At which biaxial strain in the (0001) plane does Zn2TeS (P3m1) reach a density of 4.810 g/cm³, within 0.008 g/cm³? This is answered with Stillinger-Weber calculations in LAMMPS 22 Jul 2025. Only the settings 0, +1, +2 and +3 % are available for calculation.

The search starts at 0 %, which gives 4.966 g/cm³. The search has so far given a value that is too high. We used the fact that stretching a crystal usually lowers its density to choose the next setting. That setting is +1 %. The result is 4.913 g/cm³.

Drawing a straight line through the last two runs gives about +2.9 %. At +3 %, the nearest available setting, the result is 4.806 g/cm³. The deviation from 4.810 g/cm³ is within the tolerance. In total, the search took three runs.